We screen 9 crystals of space group P4/mmm that contain arsenic for a maximum zone-centre phonon frequency without LO shift of 217 cm⁻¹, with a tolerance of 10 cm⁻¹. Each calculation uses r2SCAN in VASP 6.6.1 and treats a single candidate.

Each candidate is listed with its known mean atomic mass.

```
candidate,mean atomic mass (u)
KMg4As2P,40
Al2SbAs,63
CsHg4As3,145
CsMg4As2P,51
Al2AsN,36
RbMg4As2P,45
BaPd2As2,100
Ca2MgAsN,39
CsCd4As3,101
```

Among crystals of space group P4/mmm that contain arsenic, those with a higher mean atomic mass mostly have a lower maximum zone-centre phonon frequency without LO shift, according to earlier results. The search uses this trend. The search begins with Al2SbAs. Its maximum zone-centre phonon frequency without LO shift is 276 cm⁻¹. The result is too high. We therefore pick a crystal with a higher mean atomic mass: CsCd4As3, at 101 u. It gives 185 cm⁻¹. A linear estimate from the last two results suggests a mean atomic mass near 88 u. The closest remaining candidate is BaPd2As2, with 100 u. Its result is 217 cm⁻¹. This crystal is therefore the one sought, and the search ends.